# Finding the pressure that gives BN (zinc blende) a chosen change in volume per atom

At what pressure does the change in volume per atom of BN (zinc blende) reach -1.0 %, within 0.1 %? Calculations with PBEsol in VASP answer this. The available settings are 2, 4, 6 and 8 GPa. No others can be computed.

The first run, at 6 GPa, gives -1.5 %. That is too low. One run does not show which way to go, so we try 8 GPa. This gives -2.0 %.

The linear estimate from the last two runs is about 4.0 GPa. We take 4 GPa, the nearest available, and obtain -1.0 %. This meets the target, -1.0 %, within the tolerance. The search took three runs.